Dependence of the in-plane Young's modulus of TaS2 (single layer) on the share of Ta replaced by Nb

This section determines the share of Ta replaced by Nb that brings the in-plane Young's modulus of TaS2 (single layer) to 75.95 N/m, to within 0.20 N/m, using SevenNet-l3i5 as implemented in SevenNet 0.13.0. Calculations are available only at the settings 0, 25, 50, 75 and 100 %.

The first run, at 25 %, gives 74.55 N/m. The value is below the target, and one result alone does not indicate the direction to go. A second run at 0 % gives 76.04 N/m. This is close enough to the target of 75.95 N/m, and the search stops.